Which of 12 crystals of space group P-62m that contain arsenic has a density of 9.279 g/cm³, within 0.200 g/cm³? The density is calculated with PBEsol in the unnamed plane-wave code, one candidate at a time.

Each candidate's mean atomic mass is known in advance and listed below.

```
candidate    mean atomic mass (u)
ScIrAs                     104.03
Ca2AsH3O6                   21.17
Mo6As5P                     81.77
TaAs                       127.94
ZrRuAs                      89.07
Hf3As2S3                    97.69
CaAgAs                      74.29
V3As2Se3                    67.45
Ca3Ag3AsP2                  64.52
Ta6As5P                    124.27
Nb6As5P                     80.25
Ca3Ag3SbAs2                 79.49
```

Earlier results for crystals of space group P-62m that contain arsenic show that a higher mean atomic mass mostly goes with a higher density. This guides the choice.

The search starts with Ta6As5P, which gives 12.319 g/cm³. Above the target. Next is ZrRuAs, whose mean atomic mass is lower at 89.07 u, giving 9.207 g/cm³. This is the crystal the search was looking for.